For InBSb2 (P3m1), the question is which share of B replaced by Ga yields a mean nearest-neighbour distance of 2.493 Å, within 0.010 Å. The answer is sought through r2SCAN calculations performed with VASP. The admissible settings are limited to 0, 25, 50, 75 and 100 %.

A first calculation is made at 0 %, with the result 2.446 Å. An extreme setting was used for the first run, and the resulting value fell short of the target. The remaining settings all lie on one side of it. Of these, 50 % came next and gave 2.533 Å. From the last two runs, a linear estimate puts the target at approximately 27 %. The nearest setting that can be used is 25 %, which gives 2.488 Å. This lies within the tolerance, and the search ends here.